One candidate at a time, the bulk modulus is calculated with r2SCAN in the unnamed code until one of 13 crystals of three elements gives 169 GPa within 7 GPa.

Candidates and their mean nearest-neighbour distance from prior calculations:

| candidate | structure | mean nearest-neighbour distance (Å) |
|---|---|---|
| TiWGe2 | P4mm | 2.672 |
| CsCrS2 | R-3m | 2.706 |
| SrNiCl6 | R-3m | 2.327 |
| MgGe2O5 | Cmcm | 1.857 |
| Si2GeSn | P31m | 2.434 |
| ZrTaGe2 | P4/mmm | 2.661 |
| Ga6SbAs5 | P3m1 | 2.464 |
| CsRb3H4 | Pm-3m | 3.060 |
| Li2ZnAl | F-43m | 2.674 |
| Si5SnC6 | P3m1 | 1.896 |
| Ac2ZnGe | Heusler | 3.376 |
| In2CdO4 | spinel | 2.188 |
| LiCoO2 | R-3m | 1.956 |

Earlier results for crystals of three elements show that a larger mean nearest-neighbour distance mostly goes with a lower bulk modulus. This guides the choice of the next candidate.

Starting with MgGe2O5, the bulk modulus comes out as 188 GPa. The result is too high. The next candidate is LiCoO2, with a larger mean nearest-neighbour distance of 1.956 Å. It gives 164 GPa. This crystal meets the target within tolerance, found after two runs. End of search.